CP2K 2026.2 calculations with LDA guide the search. The target is a band gap of 1.18 eV for MoTeS (single layer), within 0.02 eV. We vary the share of S replaced by Se. Only a fixed set of settings is available: 0, 25, 50, 75 and 100 %.

We start at 25 %. The result is 1.10 eV.

Too low. To find the direction we need a second point. At 75 % the result is 1.30 eV.

The last two runs give a linear estimate of about 45 %. We choose 50 %, the closest setting, and find 1.18 eV.

This lies within the tolerance of the target, so the search ends.

Each run from the steps above has one row in the table. The rows follow the order of the runs.

```
share replaced (%)  band gap (eV)
25                           1.10
75                           1.30
50                           1.18
```